For ZrRe2 (P6_3/mmc), we searched for the share of Zr replaced by Ti yielding a formation energy of -0.262 eV/atom within 0.008 eV/atom, with each run calculated at the PBEsol level in CP2K. Runs can be carried out only at 0, 25, 50, 75 and 100 %, with no intermediate settings.

At 100 %, the initial run returns -0.179 eV/atom.

With the first run placed at one end of the range of settings and its result too high, all remaining candidates lie on a single side. Among them, 50 % comes next, and it gives -0.261 eV/atom.

This agrees with the target of -0.262 eV/atom within the tolerance, and the search therefore ends here.